### How the biaxial strain in the (001) plane is chosen to give LaAlO3 (cubic perovskite) a wanted volume per atom

Here it is shown how the biaxial strain in the (001) plane can be found at which the volume per atom of LaAlO3 (cubic perovskite) equals 11.147 Å³ to within 0.010 Å³. Each run is a calculation with LAK in VASP. Calculations can be run only at the following settings: -0.5, 0, +0.5 and +1 %.

The search is started at 0 %, where 11.080 Å³ is obtained. So far the result is too low. It is known that stretching a crystal usually gives it more volume. Accordingly, +0.5 % is tried next, and 11.149 Å³ is obtained.

This is within the tolerance, so the search is complete. When the results of the runs are interpolated, a setting of about +0.486 % is found for exactly 11.147 Å³.